Search over pressure for a target band gap of MnGeO3 (R-3)

For MnGeO3 (R-3), the pressure is varied until the band gap comes to 1.313 eV, within 0.010 eV. The calculations use PBEsol in VASP 6.6.1. Runs are possible at 0, 5, 10, 15 and 20 GPa only.

Run 1, at 0 GPa: 1.063 eV. Too low at the extreme setting, so the next run moves inward. At 5 GPa the result is 1.127 eV. The last two results, joined by a straight line, reach the target at about 19.5 GPa. At 20 GPa, the nearest available setting, the result is 1.317 eV. This matches the target within tolerance. Three runs in total.